Which of 10 crystals of space group P3m1 has an effective hole mass of 1.9 mₑ, within 0.1 mₑ? The effective hole mass is calculated with PBEsol in PySCF 2.15.1, one candidate at a time.

Previous calculations provide the minimum direct gap for each candidate, shown in the table.

| candidate | minimum direct gap (eV) |
|---|---|
| GaBSbP | 0.822 |
| YAlN2 | 2.417 |
| YAlInN3 | 1.888 |
| LaScO3 | 3.742 |
| ScGaN2 | 2.227 |
| AlInP2 | 1.529 |
| LaLuO3 | 4.337 |
| ScBN2 | 1.923 |
| InBN2 | 0.854 |
| YScGaN3 | 1.699 |

In earlier results for crystals of space group P3m1, minimum direct gaps and effective hole masses mostly rise together: a larger minimum direct gap, a larger effective hole mass. The selection follows this trend.

The calculation for GaBSbP, the first candidate, yields 0.2 mₑ.

Too low, so next comes a crystal with a larger minimum direct gap: LaScO3, at 3.742 eV. It gives 1.9 mₑ.

This crystal is the one sought, and the search ends here.